The question here is at which thickness of a film with (001) faces the band gap of Ga2O3 (C2/m) reaches 1.273 eV, within 0.008 eV. We'll answer it with LDA calculations in VASP. We can only run it at 5.6, 11.2, 16.8 and 22.3 Å, so those are the settings to pick from.

First try: 5.6 Å, which gives 1.531 eV.

Too high on the first try, and that was at the end of the range, so there is nothing further in that direction. We go to 11.2 Å, which comes out at 1.272 eV.

This result meets the target within the tolerance, and with two runs made, we're finished.